Screening films with (001) faces by ionisation energy

There are 12 films with (001) faces to choose from. We want one whose ionisation energy is 5.2 eV, to within 0.1 eV. The ionisation energy is calculated for each candidate in turn, with GPAW 26.7.0 at the PBE level. The mean nearest-neighbour distance of every candidate is already known from earlier calculations. Here they are.

| candidate | crystal structure | film | mean nearest-neighbour distance (Å) |
|---|---|---|---|
| GeO2(001) | P4_32_12 | 9.1 Å | 1.7505 |
| CsRb2Cl3(001) | – | 11 Å, Rb at the surface | 3.3944 |
| GeTe(001) | Pnma | 4.3 Å | 2.7890 |
| ScTaO4(001) | P2/c | 10.3 Å | 1.9421 |
| HfO2(001) | I4_1/amd | 10.6 Å | 2.0785 |
| GaAs(001) | Pa-3 | 7.1 Å | 2.4684 |
| ZnAs(001) | Pbca | 11.5 Å | 2.4478 |
| TiCu4S4(001) | I-42m | 10.7 Å | 2.2994 |
| SrO(001) | – | 13 Å, Sr at the surface | 2.5413 |
| PtBiTe(001) | P2_13 | 6.8 Å | 2.7094 |
| HfSiO4(001) | P2_1/c | 5.0 Å | 1.7820 |
| LiCl(001) | rock salt | 12.9 Å | 2.5241 |

For films with (001) faces, earlier results link mean nearest-neighbour distance and ionisation energy. As the mean nearest-neighbour distance rises, the ionisation energy usually falls. The choice follows that link. For PtBiTe(001), the first candidate, we get 4.5 eV. Too low. We move to a smaller mean nearest-neighbour distance and try GaAs(001) (2.4684 Å). The result is 5.2 eV. This crystal meets the target of 5.2 eV within the tolerance. We stop here, after two runs.